# Targeting a prescribed minimum direct gap of PbTiO3 (I4/m) via the strain along [001] under uniaxial stress

Objective: the strain along [001] under uniaxial stress at which PbTiO3 (I4/m) has a minimum direct gap of 2.89 eV, to within 0.01 eV. Method: r2SCAN as implemented in the unnamed plane-wave code. All structures had been relaxed with PBE prior to these calculations. Calculations are available only at the following settings: -2, -1, 0, +1 and +2 %.

The first setting, 0 %, yields 2.75 eV. The value falls short of the target, and the direction of change is not yet known. A run at -2 % gives 2.88 eV. This lies within the tolerance, and the search ends.